Using UPET 0.3.1 with PET-OMAD-S, I determine at which pressure the change in volume per atom of ZrB2 (P6/mmm) is -3.10 %, to within 0.20 %. The set of settings I can compute is fixed to 2.5, 5, 7.5 and 10 GPa, and no other setting can be checked.

At 5 GPa, the first calculation yields -2.17 %. This is too high. With only one run, I cannot tell which way to go, so I try 7.5 GPa next. It gives -3.22 %. This is close enough to -3.10 %, so no further run is needed.